In this example we ask at which biaxial strain in the (001) plane the density of AlGa7As5P3 (Cm) reaches 4.69 g/cm³, within 0.01 g/cm³. We answer the question with calculations using PBEsol in Quantum ESPRESSO. The calculations can be carried out only at the following settings: -1.6, -0.8, 0, +0.8 and +1.6 %.

To begin with, we try -0.8 %, and the result is 4.75 g/cm³. The value so far is too high. We know that stretching a crystal usually lowers its density, so the next setting to try is +0.8 %. It gives 4.65 g/cm³.

The last two runs define a straight line, which crosses the target at approximately +0.16 %. At the nearest available setting, 0 %, we obtain 4.70 g/cm³. The value agrees with the target of 4.69 g/cm³ within the tolerance, which concludes the search after three runs.